Ni3PdGe4 (Pm): setting the volume per atom by strain along [010] under uniaxial stress

We want to know at what strain along [010] under uniaxial stress the volume per atom of Ni3PdGe4 (Pm) comes to 14.549 Å³, give or take 0.005 Å³. To find out, we run PBE in VASP. The settings we are able to run are 0, +1, +2 and +3 %, and no others.

At 0 %, our first calculation gives 14.483 Å³. We know that stretching a crystal usually gives it more volume. With the current value too low, that points towards +2 %, and the run there gives 14.550 Å³. This is within the tolerance of the target, so the search stops here. For the record, interpolation between runs gives about +1.97 % for exactly 14.549 Å³.